# Matching a wanted substitution energy within palladium-doped crystals

Which of 10 palladium-doped crystals has a substitution energy of 0.58 eV, within 0.08 eV? We calculate the substitution energy for one candidate at a time with MACE-MPA-0 in MACE 0.3.16. Earlier calculations provide the following values of the distance to the site's neighbours for the candidates.

| candidate | crystal structure | defect | mean distance to neighbours (Å) |
|---|---|---|---|
| ZnSnP2 | I-42d | Pd-doped, cell of 32 atoms | 2.3636 |
| Li2TaNbO6 | R3 | Pd-doped, cell of 40 atoms | 2.3250 |
| AlCoCu | half-Heusler | Pd-doped, cell of 24 atoms | 2.5124 |
| SrAuSi3 | I4mm | Pd-doped, +0.75% biaxial strain in the (001) plane, cell of 45 atoms | 2.4684 |
| Al2Cu | I4/mcm | Pd-doped, cell of 24 atoms | 2.6016 |
| TaCo2Ru | P4/mmm | Pd-doped, cell of 32 atoms | 2.6681 |
| InP | zinc blende | Pd-doped, cell of 32 atoms | 2.3963 |
| Fe6NiPt | Fm-3m | Pd-doped, cell of 32 atoms | 2.6642 |
| Nb | bcc | Pd-doped, cell of 32 atoms | 2.8744 |
| Mn2Co21B6 | Fm-3m | Pd-doped, cell of 29 atoms | 2.5495 |

Among palladium-doped crystals, a larger distance to the site's neighbours mostly goes with a lower substitution energy, according to earlier results. The search uses this to choose among the candidates.

We start with Pd-doped TaCo2Ru, which gives -0.20 eV.

This is too low, so the next candidate has a smaller distance to the site's neighbours: Pd-doped Al2Cu, at 2.6016 Å. It gives -1.26 eV.

The result for Pd-doped Al2Cu increases the distance to the target, against expectation from its distance to the site's neighbours. The search proceeds with other candidates. Since the value is too low, the next choice is Pd-doped SrAuSi3, with a smaller distance to the site's neighbours of 2.4684 Å. The calculation returns -0.91 eV.

Since the value is too low, the next choice is Pd-doped Li2TaNbO6, with a smaller distance to the site's neighbours of 2.3250 Å. The calculation returns 5.20 eV.

A linear estimate from the last two results points to a distance to the site's neighbours near 2.4334 Å. The closest remaining candidate is Pd-doped InP, at 2.3963 Å, and it yields 0.66 eV.

This meets the target of 0.58 eV, and the search stops after five runs.